Among 11 films with (11-20) faces that contain selenium, we looked for a crystal with a surface energy of 0.47 J/m², within 0.01 J/m². Each candidate was calculated separately with PET-MAD-S 1.6+D3(BJ) in UPET 0.3.1. The mean nearest-neighbour distance of each candidate was already known from earlier calculations and is listed below.

\begin{tabular}{lrrr}
\hline
candidate & crystal structure & film & mean nearest-neighbour distance (Å) \\
\hline
ZnInAsSe(11-20) & R3m & 8.3 Å & 2.465 \\
Zn5Te3Se2(11-20) & R3m & 8.4 Å & 2.496 \\
Zn3Se2S(11-20) & P3m1 & 8.0 Å & 2.333 \\
Hg2TeSe(11-20) & R3m & 9.1 Å & 2.659 \\
HgSe(11-20) & wurtzite & 8.9 Å & 2.586 \\
Sc2SeC(11-20) & P3m1 & 5.7 Å & 2.191 \\
CdSe(11-20) & wurtzite & 4.3 Å & 2.577 \\
BeSe(11-20) & wurtzite & 11.0 Å & 2.183 \\
Cd3TeSeS(11-20) & P3m1 & 6.6 Å & 2.575 \\
Zn2Cd3Se2S3(11-20) & R3m & 6.1 Å & 2.396 \\
ZnCd2SeS2(11-20) & P3m1 & 4.1 Å & 2.374 \\
\hline
\end{tabular}

Previous results for films with (11-20) faces that contain selenium pointed to a lower surface energy in those with a larger mean nearest-neighbour distance, and this served as the guide for the search. First, ZnInAsSe(11-20) was calculated, giving a surface energy of 0.60 J/m². Because the last result was too high, Cd3TeSeS(11-20), with a larger mean nearest-neighbour distance of 2.575 Å, was calculated next and gave 0.46 J/m². This was the crystal in question, found after two runs.